The aim was to find the biaxial strain in its plane that brings the band gap of Al2BN3 (single layer) to 3.83 eV, within a tolerance of 0.02 eV, on the basis of PBE+D3 calculations carried out in CP2K. Runs can be carried out only at -2, -1, 0, +1 and +2 %, with no intermediate settings.

At 0 %, the initial run returns 3.74 eV. The result lies below the target. Because the direction of change is not yet known, a second run at -1 % was performed, which gives 3.84 eV. This value is within the tolerance, so the search ends after two runs.